The search is for a crystal among 12 films that contain palladium whose net spin moment per atom is 1.76 μB within 0.04 μB. Calculations with r2SCAN in VASP are done for one candidate at a time. The crystal structures had been relaxed beforehand with PBE, a different method from the one used here.

Earlier calculations provide density of states near the Fermi level for all candidates, as summarised below.

```
candidate      crystal structure                     film  DOS within 0.2 eV of the Fermi level (states/eV per atom)
CoNiPd(11-20)               P3m1                    5.3 Å                                                       0.89
Pd5Ru(10-10)                   –  14 Å, Ru at the surface                                                       1.12
Fe2Ni2Pd(100)                  –   7 Å, Pd at the surface                                                       0.80
Ni3Pd(111)            Cu3Au type                    6.3 Å                                                       0.92
CoNi3Pd2(010)               Amm2                    3.7 Å                                                       0.95
MnCoPd2(110)                Pmmm                    6.7 Å                                                       0.57
Ni3Pd2(100)                 C2/m                    7.4 Å                                                       1.01
Fe3Pd(111)            Cu3Au type                    8.6 Å                                                       1.12
FePd3(111)            Cu3Au type                    9.0 Å                                                       0.64
Co2Pd(11-20)           CdI2 type                    6.6 Å                                                       0.83
Ni2Pd(10-10)           CdI2 type                    6.9 Å                                                       1.05
FePd(11-20)                 R-3m                    9.5 Å                                                       0.74
```

Previous results on films that contain palladium were used as a guide. For these, a higher density of states near the Fermi level has mostly been accompanied by a smaller net spin moment per atom. Starting with FePd(11-20), a value of 1.70 μB is found. The value is too low. A candidate with a lower density of states near the Fermi level, FePd3(111) at 0.64 states/eV per atom, was calculated next and yields 1.09 μB. The rule of thumb fails for FePd3(111), whose result is further from the target. This shows that density of states near the Fermi level is not the whole story, and the search continues. As the result is below the target, MnCoPd2(110) was chosen next for its lower density of states near the Fermi level (0.57 states/eV per atom). This gives 1.74 μB. This is therefore the crystal that was being looked for, with the target of 1.76 μB met within tolerance.